To find an electron affinity of 3.3 eV within 0.1 eV among 10 films with (11-20) faces, the candidates are calculated one by one with PBE+D3(BJ) in SIESTA. Structural relaxation preceded these calculations and was performed with r2SCAN. Earlier calculations give the band gap of each candidate, listed in the following table.

| candidate | crystal structure | film | band gap (eV) |
|---|---|---|---|
| CsCd4P3(11-20) | R-3m | 8.7 Å | 0.7 |
| CaAgAs(11-20) | P6_3/mmc | 8.8 Å | 0.4 |
| InB3Sb2P2(11-20) | R3m | 9.3 Å | 0.4 |
| GaAlAs2(11-20) | R3m | 6.1 Å | 0.4 |
| NaBiS2(11-20) | R-3m | 4.1 Å | 2.3 |
| CaSb2O6(11-20) | P-31m | 5.3 Å | 2.3 |
| CaClF(11-20) | P6_3/mmc | 3.9 Å | 5.5 |
| Al2AsP(11-20) | R3m | 7.9 Å | 1.3 |
| In3AsP2(11-20) | P3m1 | 8.5 Å | 1.3 |
| MgZnSe2(11-20) | P3m1 | 6.2 Å | 2.8 |

Among films with (11-20) faces, a larger band gap mostly goes with a smaller value of electron affinity, according to earlier results. The search makes use of this. For GaAlAs2(11-20), the first candidate, the calculation gives 4.7 eV. Because the result is too high, MgZnSe2(11-20) is calculated next. Its band gap of 2.8 eV is larger, and it yields 3.2 eV. This is the crystal that was looked for, and the search ends.